Biaxial strain in the (0001) plane as a handle on the density of MnN (wurtzite)

So, for MnN (wurtzite), we're looking for the biaxial strain in the (0001) plane where the density comes out at 5.97 g/cm³, within 0.01 g/cm³. Each run is a PBEsol calculation in VASP. Our options for the calculation are -1, 0, +1 and +2 %. Any answer has to be one of these.

Starting with 0 %, the result is 6.02 g/cm³. So far the result is too high. We know that stretching a crystal usually lowers its density. That points us to +1 %, which comes out at 5.97 g/cm³. That is within the tolerance, so we stop.